Finding the strain along [0001] under uniaxial stress that gives Sn3SeS5 (P3m1) a chosen band gap

The band gap of Sn3SeS5 (P3m1) is to be brought to 0.86 eV, within 0.01 eV, by varying the strain along [0001] under uniaxial stress. Each run is a PBE+D3(BJ) calculation in GPAW 26.7.0. The accessible settings are limited to -3, -1.5, 0, +1.5 and +3 %.

The search starts at 0 %, which gives 0.80 eV. The result falls short of the target. A second run, at +3 %, shows the direction and gives 0.74 eV. The last two runs give a linear estimate of about -3.0 %. At -3 %, the nearest available setting, the result is 0.86 eV. This matches the target of 0.86 eV within the tolerance, so the search ends after three runs.